A sequence of runs with MN15-L in VASP is carried out to identify the pressure at which the band gap of H3C8N2O2 (P2_1) equals 1.35 eV within 0.02 eV. Prior to these calculations, the structures were relaxed with r2SCAN+D3(BJ). The settings considered here are restricted to 0, 1.5, 3, 4.5 and 6 GPa.

At 4.5 GPa, a value of 1.28 eV is obtained.

As the value lies below the target and one run alone does not indicate the trend, 6 GPa is tried next, giving 1.24 eV.

A linear estimate from the last two runs places the target near 1.9 GPa. The closest setting available is 1.5 GPa, and it yields 1.42 eV.

A straight line through the last two runs reaches the target at about 3.2 GPa. The nearest available setting, 3 GPa, gives 1.34 eV.

The target is thus reached within the tolerance, and the search was completed after four runs.